The biaxial strain in the (0001) plane at which Zr2Hf2TiN5 (R-3m) has a density of 9.68 g/cm³ (tolerance 0.01 g/cm³) is determined from a series of PBEsol calculations with VASP. Calculations are available only at -1, -0.5, 0, +0.5 and +1 %.

Starting at 0 %, the value obtained is 9.79 g/cm³.

It is known that stretching a crystal usually lowers its density. As the value so far is too high, the search continued with +1 %. The result was 9.68 g/cm³. The target is reached at +1 % (9.68 g/cm³) in two runs.